**Mean nearest-neighbour distance of RbKAu2 (Heusler) as a function of pressure**

The aim was to find the pressure that brings the mean nearest-neighbour distance of RbKAu2 (Heusler) to 3.419 Å, within 0.009 Å. I calculated it with PBEsol in VASP. Only the settings 0, 1, 2, 3 and 4 GPa are open to calculation here.

At 2 GPa, the first run gives 3.322 Å.

The current value is too low. From physics, pressure usually brings the atoms closer together. The next setting is therefore 0 GPa, and there the value is 3.423 Å.

The result meets the target of 3.419 Å within the tolerance, so the search ends after two runs.

From an interpolation between the runs, I estimate that exactly 3.419 Å is reached near 0.08 GPa.